Given 9 crystals of space group P-3m1 that contain oxygen, we look for one whose degree of spin polarisation near the Fermi level equals 88.7 % within 3.0 %, calculating candidates one by one with PBEsol in the unnamed plane-wave code. From earlier calculations, the candidates have the following mean nearest-neighbour distance:

| candidate | mean nearest-neighbour distance (Å) |
|---|---|
| CrAg2O2 | 2.0600 |
| LaYCo2O6 | 1.9559 |
| Sr2ReGeO6 | 2.0851 |
| Sr2CrGeO6 | 2.0707 |
| LaYFe2O6 | 1.9796 |
| LaYV2O6 | 2.0313 |
| Hf2VO6 | 2.0908 |
| Pr2SeO2 | 2.4703 |
| CdCu2SnO4 | 1.8941 |

The choice is guided by a trend seen in earlier results for crystals of space group P-3m1 that contain oxygen: a larger mean nearest-neighbour distance mostly comes with a higher degree of spin polarisation near the Fermi level.

The first candidate is Hf2VO6. Its degree of spin polarisation near the Fermi level comes out as 100.0 %. The value exceeds the target, so the choice moves to a smaller mean nearest-neighbour distance. CrAg2O2 (2.0600 Å) gives 87.9 %. The search therefore ends with this crystal.